**Tuning the volume per atom of AlAs (wurtzite) by biaxial strain in the (10-10) plane**

Calculations with PBEsol in Quantum ESPRESSO are used to find the biaxial strain in the (10-10) plane at which the volume per atom of AlAs (wurtzite) comes to 22.00 Å³, to within 0.04 Å³. Calculations are available only at -3, -2, -1 and 0 %.

The first run, at 0 %, gives 22.90 Å³.

The value obtained so far is too high. Since stretching a crystal usually gives it more volume, the next setting is -2 %, which gives 22.30 Å³.

A straight line through the last two runs reaches the target at about -3.0 %. The nearest available setting lies at -3 %, where the result is 22.01 Å³.

The result meets the target of 22.00 Å³ within the tolerance, so the search stops after three runs.